The aim is to find the biaxial strain in the (001) plane at which the density of Ba2HfTiO6 (P4/mmm) reaches 7.25 g/cm³, within 0.02 g/cm³. This is determined by calculations with PBEsol in the unnamed code. The set of admissible settings is restricted to -1.5, -0.75, 0, +0.75 and +1.5 %.

Starting at 0 %, the value obtained is 7.36 g/cm³. With the value too high, the relation that stretching a crystal usually lowers its density determines the side on which to continue. The run at +0.75 % returns 7.28 g/cm³.

Moving in the same direction as before, the next run is made at +1.5 %. It gives 7.20 g/cm³. For the neighbouring settings +0.75 % and +1.5 %, the calculated values enclose the target of 7.25 g/cm³. Neither is within the tolerance, so the search closes without a result. The closest value, 7.28 g/cm³, belongs to +0.75 %, and a linear estimate places the target near +1.03 %.